### Finding the biaxial strain in the (001) plane that gives CsPbBr3 (cubic perovskite) a chosen mean nearest-neighbour distance

Sought: the biaxial strain in the (001) plane at which CsPbBr3 (cubic perovskite) has a mean nearest-neighbour distance of 3.141 Å, within 0.002 Å. Calculations with LDA in VASP. The available settings are limited to -0.75, 0, +0.75 and +1.5 %.

Starting at -0.75 %, the result is 3.115 Å.

It is known that stretching a crystal usually moves its atoms apart. With the value too low, this favours +0.75 %, which gives 3.142 Å.

That matches 3.141 Å within tolerance, and the search stops here, after two runs.

Interpolating between runs gives about +0.694 % for exactly 3.141 Å.